Find the strain along [001] under uniaxial stress at which TiAl2Ni (I4/mmm) has a minimum optical phonon frequency of 144.27 cm⁻¹, within 0.60 cm⁻¹. The runs use MACE-MPA-0 in MACE 0.3.16. The search is restricted to 0, +1.5, +3 and +4.5 %, since no other settings can be run.

A first run at 0 % yields 151.03 cm⁻¹.

Result of the first run: too high, at the end of the range. Hence the search continues on the one remaining side, with +3 %, which gives 144.34 cm⁻¹.

The result meets the target 144.27 cm⁻¹ within the tolerance, so no further run is needed.